Adjusting pressure to reach a chosen maximum zone-centre phonon frequency without LO shift in AlNi (CsCl type)

Goal for AlNi (CsCl type): find the pressure that gives a maximum zone-centre phonon frequency without LO shift of 315.33 cm⁻¹, to within 1.00 cm⁻¹. Runs are done in UPET 0.3.1 at the PET-OMAD-S level. We can set up runs at 0, 2.5, 5 and 7.5 GPa and at no other setting.

Run 1, at 0 GPa, yields 297.24 cm⁻¹. First run used the outermost setting, and the value was too low. That leaves settings on one side only. Next: 2.5 GPa, which gives 306.77 cm⁻¹.

On a linear estimate the target lies at about 4.7 GPa. The closest setting that can be run is 5 GPa: 315.96 cm⁻¹. This meets the target of 315.33 cm⁻¹. Search ends.